## Searching crystals of space group R3m for a given bulk modulus

Here the aim is to find, among 9 crystals of space group R3m, one with a bulk modulus of 124 GPa, within 6 GPa. The calculations use PET-OMat-S in UPET and cover one candidate at a time.

Earlier calculations give the volume per atom for every candidate. They are listed below.

| candidate | volume per atom (Å³) |
|---|---|
| Ga5Sb4As | 28.78 |
| Ti2Si3C5 | 11.59 |
| AlGa2In2P5 | 23.04 |
| VSiC2 | 11.07 |
| SrPH | 21.04 |
| CrCdSe2 | 27.02 |
| ZrNbSiGe | 18.82 |
| Co2NiPtSi8 | 13.77 |
| GaAuTe2 | 31.90 |

Earlier results for crystals of space group R3m show that those with a larger volume per atom mostly have a lower bulk modulus. This guides the choice.

The first calculation is for SrPH. Its bulk modulus is 35 GPa. The result is too low. The next candidate is VSiC2, with a smaller volume per atom of 11.07 Å³. It gives 196 GPa. A linear estimate from the last two results places the target near a volume per atom of 15.53 Å³. The closest remaining candidate is Co2NiPtSi8 (13.77 Å³). It gives 146 GPa. The value is too high. So the search moves to a larger volume per atom. The next candidate is ZrNbSiGe (18.82 Å³), which gives 126 GPa. This is the crystal that was looked for. The search ends here.